Calculations with MACE 0.3.16 at the MACE-MPA-0 level were carried out candidate by candidate to find which of 10 crystals of space group R-3m has a volume per atom of 9.0 Å³ within 0.5 Å³.

The mean atomic mass of each candidate, which was already known, is listed in the following table.

| candidate | mean atomic mass (u) |
|---|---|
| Al3InCd2O8 | 39 |
| Na4BiSb3Se8 | 81 |
| Al4InN5 | 29 |
| SrCu4As2 | 70 |
| Ti2SiC | 34 |
| CuAg3O2 | 70 |
| Zr3HfSe8 | 90 |
| Zn2TeSe | 84 |
| ScAgS2 | 54 |
| Mg4HgO5 | 38 |

The choice among the candidates is guided by earlier results for crystals of space group R-3m, in which a higher mean atomic mass mostly came with a larger volume per atom.

The first candidate is ScAgS2, with a calculated volume per atom of 19.7 Å³. As the result is too high, Al4InN5 was taken next because of its lower mean atomic mass, 29 u, and it gives 9.3 Å³. This crystal is therefore the one that was looked for, and the search ends after two runs.